Finding the strain along [11-20] under uniaxial stress that gives Sb (R-3m) a chosen transverse strain

At what strain along [11-20] under uniaxial stress does the transverse strain of Sb (R-3m) come to -0.413 %, give or take 0.070 %? This search answers the question with PBEsol calculations run in VASP 6.6.1. Runs are available at -2, -1, +1 and +2 % and at no other settings.

Starting at +2 %, we get a result of -0.705 %. The value obtained so far is too low. Since a crystal that is stretched in one direction usually shrinks across it, the next run uses -1 %, which gives 0.357 %. Drawing a straight line through the last two points puts the target near +1.2 %. We run the closest available setting, +1 %, and obtain -0.370 %. This is within the tolerance, so the search is complete.